# Selection among crystals of four elements by minimum direct gap

The aim is to identify, among 11 crystals of four elements, a crystal whose minimum direct gap is 1.74 eV within 0.20 eV. Candidates are calculated sequentially with r2SCAN+rVV10, using the unnamed plane-wave code.

The candidates and their volume per atom, known from earlier calculations, are as follows.

| candidate | structure | volume per atom (Å³) |
|---|---|---|
| ZnSnAsP | Cc | 23.6 |
| Ga8Te2Se3S3 | P3m1 | 24.8 |
| Bi4TeSO4 | Cmmm | 18.9 |
| Ba2NbInO6 | P4/mmm | 14.3 |
| GaInCu2O4 | P-3m1 | 12.1 |
| Zn4TeSe2S | P3m1 | 23.0 |
| Al3SbAsP | Imm2 | 23.9 |
| CaZnSi2O6 | C2/c | 11.0 |
| Bi5SbTe7Se2 | P3m1 | 33.2 |
| ScAlCu2O4 | P-3m1 | 11.2 |
| ThHfSi2O8 | I-4m2 | 12.0 |

Among crystals of four elements, a larger volume per atom has in earlier results mostly gone with a smaller minimum direct gap, and the choice is made accordingly. The first calculation, for ZnSnAsP, gives 0.80 eV. Since the value falls short of the target, the search moves to a smaller volume per atom and takes Bi4TeSO4 (18.9 Å³). Its result is 1.52 eV. This is below the target, so a crystal with a smaller volume per atom is taken next: Ba2NbInO6, with a volume per atom of 14.3 Å³. It gives 1.79 eV. This lies within the tolerance, which identifies this crystal as the one sought.